Finding the strain along [100] under uniaxial stress that gives TiO2 (Pnma) a wanted density

Here we search for the strain along [100] under uniaxial stress that gives TiO2 (Pnma) a density of 2.695 g/cm³, within 0.005 g/cm³, using PBE in CP2K. Keep in mind that runs can be done at -4.5, -3, -1.5 and 0 % and nowhere in between.

We start at 0 % and get 2.646 g/cm³.

The current value is too low. Since stretching a crystal usually lowers its density, we choose −3 %, and the result is 2.692 g/cm³. That is close enough to 2.695 g/cm³, so we stop.